Among 17 antimony-doped crystals, the search looks for a maximum gap near the Fermi level of 2.907 eV, within 0.090 eV. Each candidate receives its own calculation with r2SCAN in the unnamed code. Earlier calculations provide the distance to the site's neighbours of every candidate. The table shows these values.

| candidate | crystal structure | defect | mean distance to neighbours (Å) |
|---|---|---|---|
| ZnAg2SiTe4 | I-4 | Sb-doped, cell of 40 atoms | 2.6398 |
| ZnP2 | Pna2_1 | Sb-doped, cell of 24 atoms | 2.5250 |
| SiC | P6_3mc | Sb-doped, cell of 32 atoms | 2.0611 |
| LiGe2N3 | Cmc2_1 | Sb-doped, cell of 36 atoms | 2.0772 |
| SiGe3O8 | C2 | Sb-doped, cell of 24 atoms | 1.9762 |
| Si4GeC5 | R3m | Sb-doped, cell of 40 atoms | 2.0702 |
| AgCSN | C2/c | Sb-doped, cell of 32 atoms | 2.1082 |
| Si3SnO8 | P2/m | Sb-doped, cell of 48 atoms | 2.0621 |
| Si9Ge5 | R3m | Sb-doped, cell of 42 atoms | 2.5926 |
| Al2SiGeO7 | Cm | Sb-doped, cell of 44 atoms | 1.9342 |
| ZnCdTe2 | Cm | Sb-doped, cell of 32 atoms | 3.0770 |
| SiO2 | C2 | Sb-doped, cell of 24 atoms | 1.9724 |
| BeAg2SiS4 | I-4 | Sb-doped, cell of 40 atoms | 2.5053 |
| SiGe6 | R-3m | Sb-doped, cell of 42 atoms | 2.6355 |
| Ti3PbO7 | P2_1/m | Sb-doped, cell of 44 atoms | 2.2763 |
| Sr2ZnBiP | P2_1/m | Sb-doped, cell of 30 atoms | 2.6621 |
| InGaZnO4 | R3m | Sb-doped, cell of 28 atoms | 2.2796 |

In earlier results for antimony-doped crystals, the maximum gap near the Fermi level is mostly smaller when the distance to the site's neighbours is larger. The candidates are chosen with this in mind.

The search starts with Sb-doped AgCSN, whose maximum gap near the Fermi level comes out at 1.797 eV. Too low. A candidate with a smaller distance to the site's neighbours follows, namely Sb-doped SiO2 at 1.9724 Å, and yields 2.847 eV. Sb-doped SiO2 meets the target with 2.847 eV, after two runs.